Out of 9 crystals of space group P3_221 that contain oxygen, which one has a band gap of 2.68 eV (within 0.10 eV)? To find out, we calculated the band gap for the candidates one after the other, using PBEsol in VASP.

Here is the mean atomic mass of each candidate, which is known before the search starts.

| candidate | mean atomic mass (u) |
|---|---|
| AlBiO4 | 50 |
| SiO2 | 20 |
| TiO2 | 27 |
| AlPO4 | 20 |
| AlNO4 | 17 |
| CO2 | 15 |
| AlSbO4 | 35 |
| HfO2 | 70 |
| AlAsO4 | 28 |

Previous results for crystals of space group P3_221 that contain oxygen suggest that the mean atomic mass and the band gap tend to move in opposite directions: a higher mean atomic mass mostly means a smaller band gap. We let this guide our choice. First we calculated CO2: 6.08 eV. The value is above the target, so we picked AlBiO4, which has a higher mean atomic mass (50 u). Its result is 1.19 eV. Drawing a straight line through the two latest results, we expect the target near a mean atomic mass of 39 u. The closest remaining candidate is AlSbO4 at 35 u, which gives 2.64 eV. Since this is within the tolerance of the target, we can stop here.